Let me now determine at which biaxial strain in the (100) plane the electronic permittivity of Li2PdO2 (Immm) equals 5.304 to within 0.009. I calculate it with PBE, running the unnamed code. Runs are possible at 0, +1, +2 and +3 %, and at no other settings.

To start, I take +3 % and get 5.195.

My first run used a setting at one end of the range, and the value came out too low. That leaves settings on one side only, so I try +1 % next, which gives 5.308. The result lies within the tolerance of the target, so I am done after two runs.